At which pressure does the Fermi velocity of MgNiBi (half-Heusler) reach 6.77 ×10⁵ m/s, to within 0.01 ×10⁵ m/s? We answer this with PBE calculations in VASP. We can run the calculations at 0, 1, 2 and 3 GPa, and at no other settings.

The search begins with a run at 0 GPa, which gives 6.51 ×10⁵ m/s. Since the first run already used a setting at the edge of the range and gave too low a value, only one direction is left. The run with 1 GPa gives 6.58 ×10⁵ m/s.

A straight line through the two latest results hits the target at about 3.7 GPa. The closest setting is 3 GPa, with a result of 6.77 ×10⁵ m/s. This result is close enough to 6.77 ×10⁵ m/s, so we stop here.